The aim was to identify, among 11 crystals that contain tungsten, a crystal whose formation energy equals -0.8713 eV/atom to within 0.0900 eV/atom. Calculations at the r2SCAN level were run with the unnamed plane-wave code for one candidate at a time.

Known values of the mean atomic mass for the candidates are listed as follows.

\begin{tabular}{lrr}
\hline
candidate & structure & mean atomic mass (u) \\
\hline
ReWO6 & Pmma & 58.26 \\
Cu2W & P6/mmm & 103.64 \\
Zr2W3N5 & P-6m2 & 80.40 \\
TiCuPtW & P4mm & 122.58 \\
TiTaRuW & F-43m & 128.43 \\
WO2 & P4\_2/mnm & 71.95 \\
HfTa2CrW2 & C2/m & 160.01 \\
NbW2CN2 & P3m1 & 83.44 \\
IrRuWMo & Pmmm & 143.27 \\
Ta2WN3 & P-6m2 & 97.96 \\
WP & NiAs type & 107.41 \\
\hline
\end{tabular}

Earlier results for crystals that contain tungsten show that those with a higher mean atomic mass mostly have a higher formation energy. This is used to guide the choice of candidates.

For WO2, calculated first, the result was -2.0121 eV/atom.

A result below the target was obtained, so TiCuPtW was selected, having a higher mean atomic mass of 122.58 u. The calculation gave -0.1770 eV/atom.

A linear estimate from the last two results indicated a mean atomic mass of about 103.42 u. The nearest remaining candidate, Cu2W (103.64 u), yielded 0.4027 eV/atom.

Against expectation, the value for Cu2W lies further from the target. Evidently the mean atomic mass does not determine the outcome alone. The search was continued. Since the last result was too high, a candidate with a lower mean atomic mass was taken. For Zr2W3N5 (80.40 u), -0.8500 eV/atom was obtained.

This crystal meets the tolerance and is recorded as the result of the search, which required four runs.